Crystals that contain gallium: search for a given formation energy

We searched 14 crystals that contain gallium for one with a formation energy of -2.394 eV/atom (within 0.100 eV/atom). Candidates were calculated one after another with PBEsol in SIESTA 5.4.2.

The mean nearest-neighbour distance of each candidate was already known from earlier calculations and is listed below.

| candidate | structure | mean nearest-neighbour distance (Å) |
|---|---|---|
| ScGaO3 | R3m | 2.030 |
| KGaHg2 | F-43m | 3.118 |
| GaPt2W | Heusler | 2.713 |
| Ga4As3 | R-3m | 2.626 |
| GaSb3As4 | R3m | 2.634 |
| GaIn2Sb3 | P-3m1 | 2.946 |
| GaAlN2 | Cm | 1.910 |
| Ga2AgAuS4 | I-4 | 2.357 |
| Al2GaInO6 | P-3m1 | 1.921 |
| MgGaInSnN4 | Pm | 2.034 |
| VGaSe4 | Cmmm | 2.482 |
| AlGa3InN5 | R3m | 1.952 |
| Al3GaTe2S4 | Cm | 2.353 |
| GaGe2Sn | Pmm2 | 2.792 |

Earlier results for crystals that contain gallium showed that those with a larger mean nearest-neighbour distance mostly have a higher formation energy. This guided the choice of candidates.

For Al3GaTe2S4, the first candidate, the result was -0.822 eV/atom.

Since the result was too high, we chose Al2GaInO6, with a smaller mean nearest-neighbour distance (1.921 Å). Its result was -2.408 eV/atom.

It was within the tolerance, so this crystal was the one sought and the search stopped.